A hunt through crystals that contain molybdenum for a given maximum atomic spin moment

There are 8 crystals that contain molybdenum to choose from. We want one with a maximum atomic spin moment of 0.36 μB, give or take 0.03 μB. Each candidate is calculated in turn with PBE in CP2K. These calculations start from structures that were already relaxed with PBE+D3(BJ).

Past calculations have worked out the density of states near the Fermi level for each of these crystals. The table below collects them.

```
candidate         DOS within 0.2 eV of the Fermi level (states/eV per atom)
ReMoSe2S2 (P3m1)                                                      0.471
VMoTe2S2 (P-6m2)                                                      0.615
Hf2MoS6 (C2/m)                                                        0.569
ReMoSe3S (P3m1)                                                       0.585
VMoSeS3 (P3m1)                                                        0.305
VMoSe4 (P-6m2)                                                        0.210
VMoSe2S2 (P3m1)                                                       0.271
VMoS4 (P-6m2)                                                         0.291
```

Earlier results give a useful hint, at least for crystals that contain molybdenum. The densities of states near the Fermi level and maximum atomic spin moments mostly move in opposite directions. So a candidate with a higher density of states near the Fermi level likely has a smaller maximum atomic spin moment. VMoSe4 comes first. It gives 1.13 μB. To bring the value down, we need a higher density of states near the Fermi level. ReMoSe2S2 has 0.471 states/eV per atom and gives 0.25 μB. To bring the value up, we need a lower density of states near the Fermi level. VMoSeS3 has 0.305 states/eV per atom and gives 0.94 μB. The search ends here without a match. Going by the results so far and the rule behind the search, the wanted crystal should have a density of states near the Fermi level between 0.305 states/eV per atom and 0.471 states/eV per atom. None of the untried candidates falls in that range. The closest result came from ReMoSe2S2, at 0.25 μB.